Search over thickness of a film with (100) faces for ThSO (P4/nmm). Goal: minimum direct gap = 2.37 eV within 0.08 eV. Runs: r2SCAN, the unnamed code. Runs are available only at 3.9, 5.9, 7.9 and 9.8 Å.

Start at 7.9 Å. Result: 2.60 eV. Value too high. Probe at 3.9 Å to find the direction: 3.94 eV.

Further from the target after the last step. Other side, at 9.8 Å, gives 2.32 eV. The result is close enough to 2.37 eV. Search ends.